### Tuning the minimum direct gap of Ru2Si3 (P-4c2) by biaxial strain in the (001) plane

The aim is to find the biaxial strain in the (001) plane that gives Ru2Si3 (P-4c2) a minimum direct gap of 0.317 eV, to within 0.006 eV. Runs with PBEsol in GPAW 26.7.0 settle the question. Runs are available only at the following settings: -0.75, 0, +0.75 and +1.5 %.

The first calculation is done at 0 % and comes out at 0.360 eV.

The value is above the target, and a single run cannot tell the direction. A second run at +0.75 % gives 0.317 eV. This result is close enough to the target of 0.317 eV, and the search stops after two runs.